For BaNa2MgP2O8 (P-3), the aim is to find the biaxial strain in the (0001) plane at which the band gap becomes 5.878 eV, within 0.008 eV. This was done with rSCAN, using GPAW 26.7.0. The relaxation of the structures was done separately, with PBE, before these calculations. I should say that runs are possible at -2.25, -1.5, -0.75 and 0 % and at nothing in between.

The first run, at -0.75 %, gave 5.825 eV.

That is too low, and from one run alone it isn't clear which way to go, so the second run was at -1.5 %. It gave 5.883 eV.

This result is close enough to 5.878 eV, so no further runs are needed. The search took two runs in total.

Between the runs, an interpolation puts exactly 5.878 eV at about -1.435 %.